The question is at which pressure the mean nearest-neighbour distance of ThB12 (Fm-3m) reaches 1.806 Å, within 0.001 Å. I answered it with r2SCAN calculations in the unnamed plane-wave code. Only 0, 2.5, 5 and 10 GPa are available as settings for the runs.

I started at 0 GPa, which gives 1.831 Å.

So far the value is too high. The next setting follows from the fact that pressure usually brings the atoms closer together, which points to 5 GPa. Its result is 1.818 Å.

Drawing a straight line through the last two results gives roughly 9.6 GPa. The next run is at 10 GPa, the nearest available setting, and gives 1.806 Å.

That result is within the tolerance of the target, which ends the search.

All runs mentioned so far are collected below in the order they were run.

| pressure (GPa) | mean nearest-neighbour distance (Å) |
|---|---|
| 0 | 1.831 |
| 5 | 1.818 |
| 10 | 1.806 |